The aim is to find the share of Si replaced by P at which Si (diamond) has a lattice parameter a of 5.425 Å, to within 0.001 Å. The runs use r2SCAN in GPAW 26.7.0. Only a fixed set of settings can be run here: 0, 1.85, 3.12 and 6.25 %.

A first run at 1.85 % comes out at 5.442 Å.

That is too high. One run alone does not tell which way to go, so the next is at 0 %. It gives 5.449 Å.

The last two runs, joined by a straight line, point to about 6.3 %. So the next run is at 6.25 %, the nearest setting available, and it gives 5.425 Å.

Close enough to the target of 5.425 Å. The search ends after three runs.